Search over pressure for a wanted density of CuGe3Te4 (Cmmm)

Calculations with PBE in GPAW 26.7.0 determine the pressure that brings the density of CuGe3Te4 (Cmmm) to 7.37 g/cm³ within 0.04 g/cm³. Runs are possible only at 0, 2, 4, 6 and 8 GPa.

Run 1 at 0 GPa: 6.57 g/cm³.

The result is too low, and pressure raises the density. The search therefore continues with 2 GPa, giving 6.80 g/cm³.

Right direction, not far enough. Next 4 GPa: 7.00 g/cm³.

The last two runs, joined by a straight line, put the target near 7.7 GPa. At 8 GPa, the closest setting available: 7.36 g/cm³.

That matches 7.37 g/cm³ within tolerance, and the search stops here, after four runs.

Runs in chronological order:

```json
[
  {"pressure (GPa)": 0, "density (g/cm³)": 6.57},
  {"pressure (GPa)": 2, "density (g/cm³)": 6.80},
  {"pressure (GPa)": 4, "density (g/cm³)": 7.00},
  {"pressure (GPa)": 8, "density (g/cm³)": 7.36}
]
```